At which biaxial strain in the (0001) plane does the effective hole mass of Nb2PbO6 (R3) reach 2.492 mₑ, within 0.020 mₑ? We answer this with PBE calculations in VASP. Calculations can be done at -0.5, 0, +0.5 and +1 % only, which sets the resolution of the answer.

A first run at 0 % yields 2.222 mₑ. The result falls short of the target. To find the direction, we run at −0.5 % and obtain 2.176 mₑ. Wrong direction: the next run goes to +0.5 %, on the opposite side, and yields 2.308 mₑ. Since the last step fell short, we go on to +1 %, which returns 2.502 mₑ. This meets the target: at +1 % the value is 2.502 mₑ, after four runs. By interpolation, the setting for exactly 2.492 mₑ lies near +0.974 %.